A search through crystals that contain tin for a wanted band gap

Which of 10 crystals that contain tin has a band gap of 1.2 eV, within 0.1 eV? To answer this, the band gap was calculated one candidate at a time using r2SCAN in GPAW.

For each candidate, the mean atomic mass is already known, as shown in the table below.

| candidate | structure | mean atomic mass (u) |
|---|---|---|
| ZnSnSe2 | P4/mmm | 85.5 |
| WSnO5 | Pmn2_1 | 54.6 |
| ZnSnAs2 | Ama2 | 83.5 |
| CdSnS2 | P-4m2 | 73.8 |
| HgSnTeSe | Ima2 | 131.5 |
| Sn4SeS3 | Pmmm | 81.2 |
| Li2MgSnS4 | Pc | 35.6 |
| Cu2GeSnP4 | I-4 | 55.3 |
| NbW2Si5Sn | Cm | 80.0 |
| TiCd2SnO6 | R3 | 48.7 |

Previous results for crystals that contain tin reveal a tendency for a higher mean atomic mass to accompany a smaller band gap, and the candidates were chosen with this in mind. The first calculation was done for ZnSnAs2, and the result is 0.0 eV. This is too low, so the next candidate should have a lower mean atomic mass: Cu2GeSnP4, with a mean atomic mass of 55.3 u, which gives 0.0 eV. The result is too low, which points to a lower mean atomic mass. The next candidate is therefore Li2MgSnS4, with a mean atomic mass of 35.6 u, and it gives 3.1 eV. A linear estimate from the last two results places the target near a mean atomic mass of 47.7 u. Among the candidates left, TiCd2SnO6 is closest at 48.7 u, and its result is 2.8 eV. This is too high, so the next candidate should have a higher mean atomic mass: WSnO5, with a mean atomic mass of 54.6 u, which gives 1.2 eV. Since this result lies within the tolerance, this crystal is the one being looked for, and the search was complete after five runs.